## Pressure at which GeSn2C (P-4m2) attains the wanted lattice parameter c

Sought is the pressure at which GeSn2C (P-4m2) has a lattice parameter c of 5.5568 Å, within 0.0060 Å. Calculations with PBEsol in the unnamed code are used. Calculations can be carried out only at 0, 2, 4 and 6 GPa.

A first run is made at 4 GPa, giving 5.5918 Å.
It is known that pressure usually shortens the lattice parameters. With the current value too high, 6 GPa was therefore chosen next, and 5.5561 Å was obtained.
This result lies within the tolerance of the target value, so no further runs were made.
An exact 5.5568 Å would correspond to about 5.96 GPa, as interpolated between the runs.